# Finding the biaxial strain in the (0001) plane that gives CdAs2O6 (P-31m) a target mean nearest-neighbour distance

Target: a mean nearest-neighbour distance of 1.893 Å for CdAs2O6 (P-31m), to within 0.001 Å, by varying the biaxial strain in the (0001) plane. Calculations were done with LDA in SIESTA. We can carry out calculations at -1.5, -0.75, 0, +0.75 and +1.5 %, and at no other settings.

Starting at +1.5 %, we obtain 1.919 Å.

Stretching a crystal usually moves its atoms apart, as is well established. With the value too high, the search moves to 0 % and obtains 1.906 Å.

From the last two runs, a linear estimate gives roughly -1.50 %. The run at -1.5 %, the closest available, yields 1.893 Å.

That falls within the tolerance, which ends the search after three runs.